At which biaxial strain in the (100) plane does the density of AlAg2Pt2As (P4mm) reach 11.63 g/cm³, within 0.01 g/cm³? Calculations with PBEsol in SIESTA can answer this. Runs were possible at a fixed set of settings only. These were -1, -0.5, 0, +0.5 and +1 %.

A first calculation at +0.5 % gives 11.56 g/cm³.

The search tries -0.5 % next and gets 11.61 g/cm³. The reason for this choice is simple. The value was too low, and stretching a crystal usually lowers its density.

A linear estimate from the last two results points to about -0.90 %. We run the closest setting, -1 %, and get 11.63 g/cm³.

That is within the tolerance, and the search ends.